Which of 8 crystals with the wurtzite structure comes to a band gap of 2.675 eV, within 0.200 eV, was determined through successive rSCAN calculations in Quantum ESPRESSO 7.5, one candidate per run. All calculations start from geometries that had been relaxed with PBEsol. The following table lists the candidates with their previously known mean atomic masses.

```
candidate  mean atomic mass (u)
CdS                       72.23
CuH                       32.28
AlN                       20.49
AuH                       98.99
ZnS                       48.72
SiC                       20.05
BN                        12.41
AgH                       54.44
```

Earlier results for crystals with the wurtzite structure show that those with a higher mean atomic mass mostly have a smaller band gap, and this trend guided the choice.

For AlN, the first crystal calculated, the band gap is 4.667 eV.

Too high a value calls for a higher mean atomic mass, so ZnS, with 48.72 u, follows and gives 2.794 eV.

Its result meets the target of 2.675 eV within the tolerance, which identifies it as the crystal sought.